This search looks for the strain along [0001] under uniaxial stress that brings the mean nearest-neighbour distance of SiC (P6_3mc) to 1.894 Å, within 0.001 Å, using PBEsol in VASP 6.6.1. We can run at -1.5, 0, +1.5 and +3 %, nothing in between.

Run one is at 0 % and gives 1.886 Å.

Stretching a crystal usually moves its atoms apart. With the current value too low, that points to +3 %, which gives 1.893 Å. Target reached within the tolerance after two runs, so no further runs are needed.